Using LDA in VASP, I looked for the pressure at which the band gap of InP (zinc blende) equals 0.732 eV to within 0.020 eV. Only the following settings could be computed: 0, 2, 4 and 6 GPa.

At 4 GPa, the result is 0.857 eV.
The result is too high, and I do not yet know which way to turn. At 6 GPa, I get 0.972 eV.
Fitting a straight line to the last two runs points to about 1.8 GPa. The nearest setting, 2 GPa, gives 0.730 eV.
This is within the tolerance, so the search is over.